NaFeO2 (C2/m): choosing the biaxial strain in the (100) plane to obtain a given mean nearest-neighbour distance

We seek the biaxial strain in the (100) plane at which NaFeO2 (C2/m) attains a mean nearest-neighbour distance of 2.1357 Å, within 0.0006 Å, using SevenNet-0+D3(BJ) calculations in SevenNet. Calculations are, however, available only at -1, -0.5, 0, +0.5 and +1 %, so the answer must be drawn from these settings alone.

At 0 %, the calculation yields 2.1422 Å. Because stretching a crystal usually moves its atoms apart, a value that is too high indicates which side of the range to explore. The next run, at -1 %, yields 2.1298 Å.

Taking the last two results to lie on a straight line gives an estimate of about -0.52 %, and the run is made at the nearest available setting, -0.5 %. It gives 2.1359 Å. This falls within the tolerance, and the search concludes after three runs.